### Identifying a crystal with a given minimum direct gap among crystals of four elements

We search 10 crystals of four elements for one with a minimum direct gap of 4.266 eV within 0.080 eV, calculating minimum direct gap with PBEsol in GPAW 26.7.0 for one candidate at a time. From earlier calculations, the candidates have the following mean nearest-neighbour distances:

| candidate | structure | mean nearest-neighbour distance (Å) |
|---|---|---|
| AlAg2BSe4 | I-4 | 2.2487 |
| CsPbIBr2 | P4/mmm | 3.2225 |
| Zr2Co2SbP | R3m | 2.4368 |
| CaGeH2O4 | I-42d | 1.4345 |
| Cs2AlCuCl6 | P-3m1 | 2.6002 |
| TaNbP2O8 | Pm | 1.8026 |
| Mg2CdWSe6 | Imm2 | 2.4645 |
| AlGaInSb3 | Pmm2 | 2.6870 |
| NbSn2SbO6 | Amm2 | 2.0146 |
| BaCaMg4P4 | P2/m | 2.6772 |

For crystals of four elements, a smaller minimum direct gap is mostly found together with a larger mean nearest-neighbour distance, according to earlier results. Candidates are chosen accordingly. For AlGaInSb3, the first candidate, the calculated minimum direct gap is 0.216 eV. The result is too low. Next is a crystal with a smaller mean nearest-neighbour distance: CaGeH2O4, with 1.4345 Å. It gives 4.228 eV. CaGeH2O4 meets the target with 4.228 eV (target 4.266 eV), after two runs.